Finding the share of Se replaced by S that gives Ga2CuPSe2 (I-4m2) a chosen lattice parameter c

At what share of Se replaced by S does the lattice parameter c of Ga2CuPSe2 (I-4m2) reach 15.980 Å, within 0.030 Å? Calculations with PBEsol in the unnamed plane-wave code answer this. For this search, the available settings are 0, 25, 50, 75 and 100 %. Values in between cannot be calculated.

The first run, at 50 %, gives 16.332 Å.

Above target. To learn which way to move, a second run is made at 75 %. It gives 16.166 Å.

That step went the right way, but not far enough. So 100 %, further on, comes next. It gives 15.994 Å.

The result matches 15.980 Å within the tolerance. We stop here.